VASP 6.6.1 calculations with PBE guide the search. The target is a mean nearest-neighbour distance of 1.8642 Å for RbAlSiO4 (P6_3), within 0.0005 Å. We vary the strain along [11-20] under uniaxial stress. Our data set gives results at -3, -1.5, 0, +1.5 and +3 % only.

Run one uses +1.5 % and yields 1.8629 Å.
Physics points the way here: stretching a crystal usually moves its atoms apart. With the value too low, we pick +3 %. The result is 1.8644 Å.
This lies within the tolerance of the target, so the search ends.
To hit 1.8642 Å exactly, the setting would be about +2.80 %, by interpolation between the runs.